At which isotropic strain the pressure of AgBr (rock salt) reaches 1.2 GPa, within 0.3 GPa, is determined below by a series of PBE calculations in the unnamed plane-wave code. The available runs are restricted to the settings -3.71, -0.93, -0.36, +1.5, +2.89 and +2.95 %.

Starting at -3.71 %, the calculation returns 6.0 GPa.

It is known that compressing the lattice raises the pressure. With the present value too high, the appropriate next setting is -0.93 %, and it gives 1.2 GPa. With this result the target of 1.2 GPa is met within the tolerance, and the search ends.